## Picking a crystal with a set Young's modulus from crystals of space group C222

Among 13 crystals of space group C222, we look for one with a Young's modulus of 82.8 GPa, within 5.0 GPa, calculating each candidate separately with SevenNet-0 in SevenNet. For each candidate, the volume per atom is already available from earlier calculations.

| candidate | volume per atom (Å³) |
|---|---|
| Zr2GeO6 | 23.1 |
| Ta2WSi6 | 14.3 |
| CoAuSn8 | 24.6 |
| HfTi2NbO8 | 12.9 |
| K4AuPd3Pb4 | 27.2 |
| Al6P5N | 18.6 |
| In6SbAsP4 | 28.5 |
| AuPtSn8 | 25.6 |
| Li4AuPd3Pb4 | 21.5 |
| Ga6P5N | 19.3 |
| CuAuSn8 | 25.5 |
| In6P5N | 24.3 |
| Ta2NbGe6 | 16.5 |

Earlier results for crystals of space group C222 show that those with a larger volume per atom mostly have a lower Young's modulus. This guides the choice of candidates.

1. First in line is In6P5N, with a calculated value of 60.8 GPa.
2. This is too low, so a crystal with a smaller volume per atom is tried next: Li4AuPd3Pb4, whose volume per atom is 21.5 Å³. It gives 13.4 GPa.
3. The result for Li4AuPd3Pb4 moved away from the target, against the rule of thumb, so the volume per atom does not account for everything. The search goes on. To bring the value up, the search moves to a smaller volume per atom. With 14.3 Å³, Ta2WSi6 is chosen, and it gives 174.4 GPa.
4. Next comes Al6P5N, whose volume per atom of 18.6 Å³ is closest to the linear estimate of 18.4 Å³. Its result is 96.3 GPa.
5. A linear estimate based on the last two results points to a volume per atom of about 19.3 Å³, and Ga6P5N, the nearest remaining candidate at 19.3 Å³, yields 79.2 GPa.

That matches the target of 82.8 GPa, so this is the crystal that was sought.